Our task is to find the pressure that brings the lattice parameter c of Zn2GeSbP (P4mm) to 7.12 Å, within 0.01 Å. Each trial is a calculation with MACE-MPA-0, run in MACE. Not every setting can be computed. The runs are limited to 0, 1.5, 3 and 6 GPa.

The first run, at 0 GPa, gives 7.24 Å.

Here the result is too high. Since pressure usually shortens the lattice parameters, we can tell where to look rather than guess. The next run uses 1.5 GPa, and it yields 7.19 Å.

The last two runs define a straight line. It meets the target at about 3.6 GPa, so we take the nearest setting, 3 GPa. The result is 7.16 Å.

A straight line through the last two runs reaches the target at about 5.0 GPa. The nearest available setting is 6 GPa, which gives 7.12 Å.

This meets the target of 7.12 Å within the tolerance. The search took four runs.